We seek, among 10 films that contain vanadium, one whose surface energy is 0.93 J/m² within 0.09 J/m², calculating the surface energy of one candidate at a time with r2SCAN in VASP. Earlier calculations give the following values of mean nearest-neighbour distance for the candidates.

```
candidate      crystal structure    film  mean nearest-neighbour distance (Å)
MgV2O6(010)                 C2/m   3.5 Å                                1.723
Nb2VCN2(110)              I4/mmm   6.5 Å                                2.071
VWSi2Ge2(110)             P4/mmm   6.8 Å                                2.528
V3S4(0001)                P6_3/m   4.8 Å                                2.260
NbVO5(010)                    Cm   5.6 Å                                1.741
TaVO5(001)                P2_1/m  12.4 Å                                1.806
V3B2(100)                 P4/mbm   5.7 Å                                2.022
V2In(110)                 I4/mmm  11.2 Å                                2.526
LuVO4(001)                I4_1/a   5.5 Å                                1.799
HfVSi(100)                P4/nmm   5.4 Å                                2.562
```

The choice is guided by earlier results for films that contain vanadium, in which those with a larger mean nearest-neighbour distance mostly also have a higher surface energy. First, VWSi2Ge2(110). Result: 2.05 J/m². Too high, so a crystal with a smaller mean nearest-neighbour distance is next: V3S4(0001), with mean nearest-neighbour distance 2.260 Å. It gives 0.95 J/m². 0.95 J/m² for V3S4(0001) is within the tolerance. Search finished after two runs.